Calculations with r2SCAN in GPAW are used to find which of 11 crystals of space group C2/m has a formation energy of -1.4790 eV/atom. Candidates are taken one by one, and a deviation of up to 0.0800 eV/atom is accepted.

For each candidate, the mean atomic mass is already available:

\begin{tabular}{lr}
\hline
candidate & mean atomic mass (u) \\
\hline
Au2As2P & 114.95 \\
Sc3In2N5 & 43.45 \\
Hf6C5 & 102.82 \\
Mg2ZnO3 & 27.00 \\
Ta3Al2C5 & 65.69 \\
Y4HfTi2SnO14 & 44.21 \\
Pb3TeSe2 & 151.19 \\
Sn2SO5 & 43.68 \\
Sn8Se5S3 & 90.04 \\
ZrHfSn2S8 & 63.63 \\
ZrTi2MoC4 & 41.37 \\
\hline
\end{tabular}

The search relies on a trend seen in earlier results for crystals of space group C2/m. Those with a higher mean atomic mass mostly have a higher formation energy.

1. Y4HfTi2SnO14 is calculated first. The result is -3.4986 eV/atom.
2. Too low. The search moves to a higher mean atomic mass and takes Au2As2P (114.95 u). Its result is -0.0303 eV/atom.
3. A straight line through the last two results puts the target at a mean atomic mass of about 85.40 u. Of the remaining candidates, Sn8Se5S3 comes nearest, with 90.04 u, and gives -0.4029 eV/atom.
4. Too high. The search moves to a lower mean atomic mass and takes ZrHfSn2S8 (63.63 u). Its result is -1.1161 eV/atom.

Given the rule of the search and the results of four runs, the wanted mean atomic mass should be between 44.21 u and 63.63 u. No candidate that has not yet been tried has a value in that span, so the search ends without a match. The best result was -1.1161 eV/atom, for ZrHfSn2S8.